Let's find the biaxial strain in the (0001) plane at which the maximum zone-centre phonon frequency without LO shift of GaAlN2 (P3m1) hits 747.4 cm⁻¹, within 1.0 cm⁻¹. We use VASP 6.6.1 with PBEsol for each run. The settings we can run are 0, +0.8, +1.6 and +2.4 %, and those are the only ones available to us.

At 0 %, our first calculation comes out at 766.8 cm⁻¹.

Since the first run sat at one end of the range and its value was already too high, there is only one direction left to go. So we move to +1.6 %, which gives 752.3 cm⁻¹.

A straight line through the last two runs reaches the target at about +2.14 %. The nearest setting we can use is +2.4 %, and it gives 746.8 cm⁻¹.

This is close enough to 747.4 cm⁻¹, and we can stop after three runs.